## Which of the films with (010) faces has the wanted density of states near the Fermi level

The task is to find, among 14 films with (010) faces, a crystal whose density of states near the Fermi level is 0.628 states/eV per atom to within 0.020 states/eV per atom. The density of states near the Fermi level is computed with PBEsol in Quantum ESPRESSO, one crystal after another. The table below lists the mean nearest-neighbour distance for each candidate, taken from earlier calculations.

```
candidate,crystal structure,film,mean nearest-neighbour distance (Å)
Ti2NiPtSi2(010),P2_1/m,3.7 Å,2.3904
TaNb2N3(010),Amm2,5.9 Å,2.1025
FeCoB2(010),Pmc2_1,7.8 Å,1.9071
VPt2(010),Immm,3.8 Å,2.5399
NiPtSi2(010),Pmc2_1,17.3 Å,2.3158
ZnAl4Ag2Pd(010),Amm2,4.5 Å,2.5740
Hf2TiMoC4(010),C2/m,6.3 Å,2.0633
Zr2ZnAl2Ni(010),C2/m,3.8 Å,2.5741
Ta2W3(010),Fmmm,6.8 Å,2.7173
YAl3Ni(010),Pnma,8.0 Å,2.5010
Ta3CN2(010),Amm2,18.3 Å,2.0602
WMo(010),Cmme,6.7 Å,2.6565
YNiC2(010),Amm2,6.7 Å,1.7891
Ni2SiGe(010),Pmc2_1,5.7 Å,2.2598
```

In earlier work on films with (010) faces, crystals with a larger mean nearest-neighbour distance mostly had a higher density of states near the Fermi level. We rely on this trend, within films with (010) faces, to pick the next candidate.

For Ta3CN2(010), the first crystal we calculate, the density of states near the Fermi level is 0.348 states/eV per atom. The result is below target, so Ni2SiGe(010), with a larger mean nearest-neighbour distance of 2.2598 Å, is next. It gives 0.625 states/eV per atom. The search ends here, since this is the crystal we wanted.